## Number of layers as a handle on the band gap of SnPbO2 (P4/nmm)

I looked for the number of layers that brings the band gap of SnPbO2 (P4/nmm) to 0.982 eV, within 0.060 eV, using PBE in FLEUR MaX-R8.1. The structures themselves come from an earlier relaxation with rev-vdW-DF2, not with the method used here. For reference, the setup only allows runs at 1, 2, 3 and 4 layers.

First run: 1 layer, giving 2.596 eV. That first value was too high, and because it came from the setting at the edge of the range, there's just one direction left to try. 3 layers came next and gave 1.019 eV. Good enough, as it's inside the tolerance, and the search ends there.